Among 11 films that contain selenium, I searched for an ionisation energy of 6.12 eV within 0.08 eV, running PBEsol in VASP for one candidate at a time. Structures were not relaxed at this level but taken from a PBE relaxation.

Each candidate already has a calculated band gap from earlier work. These are the values:

| candidate | crystal structure | film | band gap (eV) |
|---|---|---|---|
| ZnCdTeSe(11-20) | R3m | 8.8 Å | 1.41 |
| La4Se3N2(100) | Pnnm | 14.4 Å | 0.58 |
| AlAgSe2(110) | I-42d | 4.3 Å | 2.56 |
| Cd2TeSe(11-20) | P3m1 | 4.5 Å | 2.15 |
| GaCuSe2(110) | I-42d | 8.0 Å | 0.97 |
| Pb6SeS5(10-10) | P-3m1 | 3.7 Å | 0.89 |
| Hg2SeS(11-20) | P3m1 | 8.7 Å | 0.85 |
| Sc2SeC(11-20) | R-3m | 7.0 Å | 0.69 |
| GeSe2(110) | I-42d | 12.9 Å | 1.43 |
| SnPb4Se5(100) | I4/mmm | 8.8 Å | 0.83 |
| Pb2SeS(11-20) | R-3m | 4.3 Å | 1.64 |

The choice is guided by earlier results for films that contain selenium, where a larger band gap mostly came with a higher ionisation energy.

I started with SnPb4Se5(100). Result: 4.59 eV. That is below target. Next is Cd2TeSe(11-20), with a larger band gap of 2.15 eV. Result: 5.76 eV. A linear estimate through the last two runs gives about 2.56 eV in band gap. The closest candidate not yet run is AlAgSe2(110), at 2.56 eV. It gives 6.18 eV. The answer is AlAgSe2(110), with 6.18 eV against a target of 6.12 eV, after three runs.